We have 10 crystals of space group R-3m to choose from. We want one with a mean nearest-neighbour distance of 2.141 Å, give or take 0.040 Å. Each candidate is calculated in turn with PBEsol in VASP.

We do not need to calculate the mean atomic mass. It is known for all candidates:

| candidate | mean atomic mass (u) |
|---|---|
| Cu2O | 48 |
| Zr2Nb2C3N | 52 |
| ZrTi2B6 | 28 |
| Ti2N | 37 |
| Mg3ZnC4N8 | 19 |
| CoAg | 83 |
| W3Mo | 162 |
| Ba10P5Br4Cl | 94 |
| AuPd4 | 125 |
| In3AgO2 | 81 |

Earlier results for crystals of space group R-3m link the two properties: a higher mean atomic mass mostly comes with a larger mean nearest-neighbour distance. This holds for crystals of space group R-3m, and we use it to guide the choice. The first candidate is Ba10P5Br4Cl. Its mean nearest-neighbour distance comes out as 3.234 Å. Too high. The next candidate should have a lower mean atomic mass. We choose ZrTi2B6, whose mean atomic mass is 28 u, and get 1.979 Å. A linear estimate through the last two points gives a mean atomic mass of about 37 u. Among the remaining crystals, Ti2N is nearest (37 u). We get 2.057 Å. Draw a straight line through the last two results. It reaches the target near a mean atomic mass of 47 u. The closest remaining candidate is Cu2O (48 u), and it gives 1.837 Å. For Cu2O, the value went the wrong way. The rule of thumb did not hold here. The mean atomic mass is only part of the story, so we continue. We are below the target. So we look for a higher mean atomic mass. In3AgO2, at 81 u, gives 2.133 Å. So the search ends here, after five runs. This is the crystal we wanted.